To find a transverse speed of sound of 1.789 km/s, within 0.100 km/s, among 13 crystals with the hcp structure, I ran MACE-MPA-0 calculations in MACE 0.3.16 for one candidate after another. From earlier calculations, the volume per atom is already available for all candidates:

```
candidate,volume per atom (Å³)
Be,7.8
Sn,27.5
Cu,12.0
Ru,13.9
Co,10.9
Au,18.1
Os,14.2
Ni,10.9
Ag,18.0
Hf,22.4
Sc,24.3
Li,20.0
Tc,14.7
```

The choice of the next candidate is guided by earlier results for crystals with the hcp structure, in which a larger volume per atom mostly coincided with a lower transverse speed of sound. The first candidate is Ni, with a calculated transverse speed of sound of 3.059 km/s. Since the result is above the target, I chose a crystal with a larger volume per atom, namely Tc (14.7 Å³), which gave 2.805 km/s. The value is too high. Moving to a larger volume per atom, the next candidate was Ag, with 18.0 Å³, and it gave 1.664 km/s. I have to report that the search did not turn up the crystal. From the data collected so far, and following the selection rule, its volume per atom ought to lie between 14.7 Å³ and 18.0 Å³. No candidate that has not yet been tried sits in that window. For reference, the closest result was 1.664 km/s for Ag.